Consider VO2 (rutile). Calculations with PBEsol in GPAW are used to find the thickness of a film with (100) faces at which its mean nearest-neighbour distance equals 1.831 Å, to within 0.001 Å. The setting cannot be varied freely here, because results can be obtained at 4.5, 6.8, 9.1 and 11.3 Å and at no other values.

Starting at 4.5 Å, we find 1.791 Å.

The first run sat at the very edge of the available settings, and its value came out too low. That leaves only one direction in which to move, so the next run uses 9.1 Å. The result is 1.831 Å.

The result lies within the tolerance, and the search for 1.831 Å is complete after two runs.